Target density among crystals that contain oxygen

Target: density of 8.458 g/cm³ (tolerance 0.100 g/cm³). Candidates: 8 crystals that contain oxygen. Method: PET-OMAD-S, UPET 0.3.1, one candidate per run. The candidates and their known mean atomic mass:

\begin{tabular}{lrr}
\hline
candidate & structure & mean atomic mass (u) \\
\hline
HfWO4 & Pc & 71 \\
SiPbO4 & I4\_1md & 50 \\
LiLaSb2O7 & I-4m2 & 46 \\
Mg2SiO4 & spinel & 20 \\
Ba2YNbO6 & Fm-3m & 55 \\
Ba2YBiO6 & Fm-3m & 67 \\
ZnCdO2 & P3m1 & 52 \\
MgPb2TeO6 & Fm-3m & 66 \\
\hline
\end{tabular}

Trend used for selection, valid for crystals that contain oxygen: a higher mean atomic mass usually goes with a higher density, according to earlier results.

The search starts with LiLaSb2O7, which gives 5.474 g/cm³. The result falls short of the target. The next choice, MgPb2TeO6, has a higher mean atomic mass of 66 u and gives 8.461 g/cm³. The result matches 8.458 g/cm³, so this crystal is the one sought. The search ends after two runs.